Task: find the thickness of a film with (11-20) faces at which the electron affinity of Zn3HgS4 (P3m1) reaches 3.619 eV, within 0.030 eV. Calculations with HSE06 in the unnamed plane-wave code answer this. Runs are possible only at 3.9, 5.8, 7.7 and 9.6 Å.

A first calculation at 3.9 Å returns 3.284 eV. Run one took an extreme setting and fell short. Settings on one side are all that is left. Trying 7.7 Å gives 3.778 eV. With the target bracketed by 3.9 Å and 7.7 Å, 5.8 Å is tried next. Result: 3.602 eV. Close enough to 3.619 eV. The search stops after three runs.